Adjustment of biaxial strain in the (110) plane to obtain a given density in GeSn (I-4m2)

The search described here concerns the biaxial strain in the (110) plane at which the density of GeSn (I-4m2) attains 6.64 g/cm³, allowing a deviation of 0.01 g/cm³. It relies on calculations with PBE, run in VASP. Only the settings -1, -0.5, 0, +0.5 and +1 % are accessible to calculation.

The first run, at 0 %, gives 6.69 g/cm³.

The result so far is too high. The relation that stretching a crystal usually lowers its density determines the side on which the search continues, and the calculation at +1 % yields 6.60 g/cm³.

A straight line through the last two runs reaches the target at about +0.56 %. The nearest available setting is +0.5 %, which gives 6.64 g/cm³.

The value falls within the accepted tolerance, which brings the search to an end after three runs.